**Finding the strain along [1-100] under uniaxial stress that gives V2WMoS8 (P-6m2) its target uniaxial stress**

For V2WMoS8 (P-6m2), we are looking for the strain along [1-100] under uniaxial stress that gives a uniaxial stress of 2.8 GPa within 0.4 GPa. Each run is a PBE+D3(BJ) calculation in the unnamed plane-wave code. Only -2, -1, +1 and +2 % are open to us as settings for the runs.

We started at +2 % and got 3.8 GPa. Our current value is too high, and more stretching needs more tensile stress. That tells us which side to search, so the next setting was -1 %, giving -2.0 GPa.

The results at -1 % and +2 % bracket the target, so we tried +1 % in the middle ground and got 2.0 GPa. The search ends without a match. The target of 2.8 GPa falls between the results for +1 % and +2 %, two neighbouring settings, yet both miss the tolerance. +1 % comes closest at 2.0 GPa, and interpolating linearly puts the target at roughly +1.4 %.